Which of 14 films with (11-20) faces that contain phosphorus has an electron affinity of 3.61 eV, to within 0.06 eV, is determined by calculating one candidate after another with PBE0@PBE in GPAW. The structures used here were obtained from a previous relaxation with PBEsol.

The following table lists the band gap of the candidates as determined in earlier calculations.

| candidate | crystal structure | film | band gap (eV) |
|---|---|---|---|
| Ga2AsP(11-20) | P3m1 | 3.9 Å | 3.299 |
| InBSbP(11-20) | P3m1 | 5.8 Å | 1.362 |
| AlP(11-20) | wurtzite | 5.8 Å | 2.689 |
| RbBa2PCl2(11-20) | P-6m2 | 4.5 Å | 2.446 |
| Al2AsP(11-20) | R3m | 9.9 Å | 2.124 |
| Al2GaP3(11-20) | P3m1 | 3.9 Å | 3.532 |
| Mg3P2(11-20) | P-3m1 | 8.3 Å | 2.265 |
| Zn2PI(11-20) | P3m1 | 8.1 Å | 3.549 |
| Al2InAsP2(11-20) | P3m1 | 8.0 Å | 2.652 |
| AlTlAsP(11-20) | P3m1 | 4.1 Å | 3.114 |
| AlGaSbP(11-20) | R3m | 8.2 Å | 2.072 |
| Cd2PI(11-20) | P3m1 | 10.9 Å | 2.431 |
| Ga3As2P(11-20) | P3m1 | 5.9 Å | 1.526 |
| Mg2PCl(11-20) | P-6m2 | 4.5 Å | 3.506 |

The choice of the next candidate was guided by earlier results for films with (11-20) faces that contain phosphorus, according to which the electron affinity mostly falls as the band gap rises.

The first candidate is Mg3P2(11-20), for which an electron affinity of 2.84 eV is obtained. Since the value is too low, the search moves to a smaller band gap. For Ga3As2P(11-20), with 1.526 eV, 4.34 eV is obtained. Assuming a linear relation between the last two points, the target corresponds to a band gap of roughly 1.886 eV. Among the candidates left, AlGaSbP(11-20) is closest at 2.072 eV, and it yields 3.58 eV. This is within the tolerance of the target, 3.61 eV, and this crystal is therefore identified as the one sought. The search ended after three runs.